The task is to find the pressure that brings the density of BaCuSnO4 (I4mm) to 6.896 g/cm³. A deviation of up to 0.020 g/cm³ is accepted. We use PET-OMAD-S in UPET. Only the settings 0, 2.5, 5 and 10 GPa are available for runs.

First, a run at 0 GPa. It gives 6.757 g/cm³.

The value so far is too low. It is known that pressure raises the density. The next run therefore used 2.5 GPa and gave 6.888 g/cm³.

This is within the tolerance, and the search ends.